**Maximum zone-centre phonon frequency without LO shift across crystals that contain tantalum**

Goal: find, among 12 crystals that contain tantalum, a crystal whose maximum zone-centre phonon frequency without LO shift is 240 cm⁻¹ within 20 cm⁻¹. Calculations use PET-OMAD-S in UPET, one candidate at a time. For guidance, the table gives the known mean atomic mass of every candidate.

```
candidate  structure  mean atomic mass (u)
TaReMoP3         P-6                    93
Ta2NbWGe8       Pmmm                   102
TaMo          P4/nmm                   138
LiTa2Mo      Heusler                   116
TaN        NiAs type                    97
ZrTaVSi6          P2                    55
Hf2TaC2N        P3m1                    96
Ta5NbN6         Pmm2                    90
TaSbO5            Pm                    55
Ta2SiGe         Immm                   116
ZrTaGe2         Pmmm                   104
Ta6VC7          Immm                    87
```

Guiding the choice: in earlier results for crystals that contain tantalum, those with a higher mean atomic mass mostly had a lower maximum zone-centre phonon frequency without LO shift.

First candidate: Hf2TaC2N, with a maximum zone-centre phonon frequency without LO shift of 644 cm⁻¹.

Too high. Next is TaMo, which has a higher mean atomic mass (138 u), giving 253 cm⁻¹.

This is the crystal we were looking for, so the search stops here.